This search aims to find the share of Si replaced by Ge at which Zr4Pd3PtSi4 (Pm) attains a volume per atom of 17.19 Å³, to within 0.04 Å³, using PBE calculations in the unnamed plane-wave code. Runs were possible at 0, 25, 50, 75 and 100 % and at no other settings, which limits the question to these points.

The first run, at 100 %, gives 17.38 Å³. With the first run at a limit of the range and its value too high, the search could move in one direction only. It turned next to 75 %, and the result was 17.19 Å³. The result falls within the tolerance, which ends the search after two runs.